**A survey of crystals that contain sulfur for a target formation energy**

To identify, among 13 crystals that contain sulfur, a crystal with a formation energy of -0.22 eV/atom to within 0.04 eV/atom, PBEsol calculations in VASP 6.6.1 are carried out for one candidate after another. Each candidate's mean atomic mass is known from the outset and appears in the table that follows.

```
candidate,mean atomic mass (u)
Ta2Te2S9 (Fdd2),69.66
CaMgAlAgS4 (I-4),40.93
InAuTeS (I2_12_12_1),117.86
Na2PtS2 (Immm),61.04
Al3GaTe2Se2S2 (P1),62.79
Cd5PbSe4S2 (Cm),95.77
TiNbS4 (P2_1/c),44.84
ZnCd3S4 (Cm),66.36
CuBiS2 (R3m),84.16
Cd4Se3S (Pmmm),89.83
Zn3HgPbS5 (R3m),76.42
NaVS2 (P-3m1),34.51
MgZn2S3 (R3m),41.87
```

Which candidate to try is decided with reference to crystals that contain sulfur, for which earlier work shows that a higher mean atomic mass is mostly accompanied by a higher formation energy.

First in line is Ta2Te2S9, with a calculated formation energy of -0.37 eV/atom.

The next candidate, Zn3HgPbS5, has a higher mean atomic mass, namely 76.42 u, since the last result was too low. Its value is -0.53 eV/atom.

With Zn3HgPbS5, the value has moved in the wrong direction, so factors other than the mean atomic mass must play a part. The search goes on. Being too low, the result points towards a higher mean atomic mass. The choice falls on Cd5PbSe4S2 (95.77 u), which gives -0.51 eV/atom.

The value lies below the target, and InAuTeS, whose mean atomic mass of 117.86 u is higher, is tried next. The result is -0.20 eV/atom.

The target of -0.22 eV/atom is matched to within the tolerance, and the search among the crystals stops here.